A search through crystals of space group Amm2 that contain arsenic for a wanted value of Young's modulus

Which of 12 crystals of space group Amm2 that contain arsenic has a Young's modulus of 237.11 GPa, within 5.00 GPa? The Young's modulus is calculated with PET-OMat-S in UPET, one candidate at a time.

Earlier calculations give the formation energy of each candidate, listed in the table below.

```
candidate    formation energy (eV/atom)
Al2B2AsP3                         -0.20
Ga4In4SbAs7                       -0.24
Ga3InSbAs3                        -0.20
TaNb5As6                          -0.63
Mg6SnAs                           -0.11
GaIn3As4                          -0.24
In4SbAs2P                         -0.17
Al4AsP3                           -0.59
Al4SbAs3                          -0.37
GaIn3BiAs3                        -0.11
Al4SbAsP2                         -0.42
In4SbAs3                          -0.19
```

For crystals of space group Amm2 that contain arsenic, earlier results suggest that the Young's modulus tends to be lower when the formation energy is higher. We let this guide the search.

1. A calculation for Al4SbAs3 comes first and yields 89.32 GPa.
2. Too low. We therefore choose Al4AsP3, whose formation energy is lower (-0.59 eV/atom), and find 112.87 GPa.
3. This is too low, so we turn to a crystal with a lower formation energy: TaNb5As6, with -0.63 eV/atom. It gives 235.67 GPa.

Since this crystal meets the target, the search is finished after three runs.